Using PW91 in GPAW, we look for the share of F replaced by H at which the transverse speed of sound of NaF (rock salt) comes to 3.452 km/s, with a tolerance of 0.020 km/s. We can only run the calculations at 0, 25, 50, 75 and 100 %.

We start at 0 % and obtain 3.369 km/s.

I start at one end of the range, and the result falls short. This leaves settings on one side only. With 50 %, the value becomes 3.442 km/s. This lies within the tolerance of the target, so the search ends after two runs.